### Adjustment of the minimum optical phonon frequency of MgIn2 (I4/mmm) by strain along [110] under uniaxial stress

At which strain along [110] under uniaxial stress does the minimum optical phonon frequency of MgIn2 (I4/mmm) come to 40.64 cm⁻¹, to within 0.50 cm⁻¹? Calculations with PBEsol in VASP are used to answer this. Calculations are available only at the following settings: 0, +1.5, +3 and +4.5 %.

A first calculation at 0 % returns 56.72 cm⁻¹.

At the extreme setting used first, the value was too high. This leaves only the settings on one side to be tried. The run at +3 % gives 41.73 cm⁻¹.

Although the last step brought the value closer to the target, it was insufficient, and a run at +4.5 %, further along, follows. It yields 40.42 cm⁻¹.

With this result inside the tolerance, the search is complete after three runs.